# A worked example: the strain normal to the plane of InPt3 (Cu3Au type) as a function of the biaxial strain in the (111) plane

Here we want to know what biaxial strain in the (111) plane brings the strain normal to the plane of InPt3 (Cu3Au type) to 1.395 %, within a tolerance of 0.100 %. Each step is a calculation with PBE using SIESTA 5.4.2. You cannot pick any value you like here. Runs are possible at -1.6, -0.8, +0.8 and +1.6 %, and at no other settings.

At +0.8 %, the first run comes out at -0.708 %. So far the value is too low. Since a crystal that is stretched in a plane usually gets thinner across it, the next setting should lie on the side this points to, so we try -0.8 %. It gives 0.722 %. From the last two runs, a linear estimate puts the target at roughly -1.55 %. We take -1.6 %, the nearest available setting, and obtain 1.413 %. This result is close enough to the target of 1.395 %, and the search stops here after three runs.

For reference, here are all the runs from this walkthrough, listed in the order they were carried out.

| strain (%) | normal strain (%) |
|---|---|
| 0.8 | -0.708 |
| -0.8 | 0.722 |
| -1.6 | 1.413 |